Adjusting pressure to set the mean nearest-neighbour distance of TiVSi2 (Cmmm)

Target: a mean nearest-neighbour distance of 2.523 Å (tolerance 0.002 Å) for TiVSi2 (Cmmm), adjusted through the pressure. Method: PET-MAD-S 1.6, UPET 0.3.1. The computed settings are restricted to 0, 4, 8 and 12 GPa.

The initial calculation at 12 GPa yields 2.481 Å. The value obtained so far is too low, and pressure usually brings the atoms closer together. The search therefore moved to 8 GPa, where the result is 2.493 Å. Drawing a straight line through the last two points places the target at about -2.0 GPa. The run at 0 GPa, the nearest available setting, gives 2.522 Å. This value lies within the tolerance of the target, and the search stops here.